We look for a crystal among 13 crystals that contain lutetium with an elastic constant C44 of 56.06 GPa. A result within 2.00 GPa counts. Each candidate is calculated on its own with PBEsol in VASP 6.6.1.

The following table gives the mean nearest-neighbour distance of every candidate, taken from earlier calculations.

| candidate | structure | mean nearest-neighbour distance (Å) |
|---|---|---|
| LuAl2 | cubic Laves | 2.8709 |
| Lu3InP | Pm-3m | 2.7254 |
| LuNi2Ge2 | I4/mmm | 2.4640 |
| LuScO3 | R3m | 2.0701 |
| LuAgS2 | R-3m | 2.6895 |
| LuYO3 | R32 | 2.2003 |
| LuYZnOs | F-43m | 2.9315 |
| LuTl3 | Cu3Au type | 3.2835 |
| LuZnSn | half-Heusler | 2.7845 |
| LuSc3N | Pm-3m | 2.4665 |
| LuNiSb | half-Heusler | 2.6777 |
| LuY2N3 | P-3m1 | 2.3938 |
| LuBO3 | R-3c | 1.5533 |

For crystals that contain lutetium, earlier results show that the mean nearest-neighbour distance and the elastic constant C44 mostly move in opposite ways. So a larger mean nearest-neighbour distance points to a lower elastic constant C44. I chose candidates with this in mind. The search begins with LuTl3. Its elastic constant C44 is 21.58 GPa. This is too low. So we pick a crystal with a smaller mean nearest-neighbour distance: LuAl2, with 2.8709 Å. It gives 62.34 GPa. A linear estimate from the last two results gives a mean nearest-neighbour distance of about 2.9345 Å. LuYZnOs is the closest of the remaining candidates, with 2.9315 Å. It gives 56.22 GPa. This is within the tolerance. So this crystal is the one, found after three runs.